Calculations with PET-OMat-S in UPET tell us at which strain along [110] under uniaxial stress the volume per atom of Cu (fcc) equals 11.84 Å³ within 0.01 Å³. Only the settings -0.8, 0, +0.8 and +1.6 % are available for a run, and the search stays within them.

Starting at 0 %, we find 11.78 Å³. At this point the value is too low. The next run uses +0.8 %, because stretching a crystal usually gives it more volume, and it gives 11.81 Å³. A linear estimate gives about +1.60 %. Since +1.6 % is the nearest available setting, we run it and get 11.84 Å³. The result falls within the tolerance, which completes the search.